Among 11 crystals that contain hafnium, we look for a mean nearest-neighbour distance of 2.59 Å, within 0.03 Å. The mean nearest-neighbour distance of each candidate is calculated in turn, with PET-MAD-S 1.6+D3(BJ) in UPET 0.3.1. The mean atomic mass of all candidates is known beforehand and is given in the table.

| candidate | structure | mean atomic mass (u) |
|---|---|---|
| HfTi3O8 | Cm | 37.5 |
| BaHfN2 | R3m | 86.0 |
| HfSiO4 | I4_1/amd | 45.1 |
| Hf3TiO8 | P-4m2 | 59.3 |
| Hf2Se3S3 | Pm | 86.3 |
| ZrHf3Te3Se5 | Pm | 117.0 |
| Hf3TiO8 | I-42m | 59.3 |
| HfSnI8 | P2 | 131.2 |
| ZrHfSe2S2 | Cm | 82.0 |
| ZrHfNi2Sn2 | R3m | 104.1 |
| HfPtSe2S2 | Cm | 99.3 |

Earlier results for crystals that contain hafnium suggest a trend: a higher mean atomic mass usually comes with a larger mean nearest-neighbour distance. The choice of candidates follows this trend.

The first candidate is ZrHf3Te3Se5, and its mean nearest-neighbour distance comes out as 2.72 Å.

The result is above the target, so the next candidate should have a lower mean atomic mass. We take ZrHfNi2Sn2, whose mean atomic mass is 104.1 u, and get 2.61 Å.

This crystal meets the target of 2.59 Å within the tolerance, so it is the one we were looking for. The search took two runs.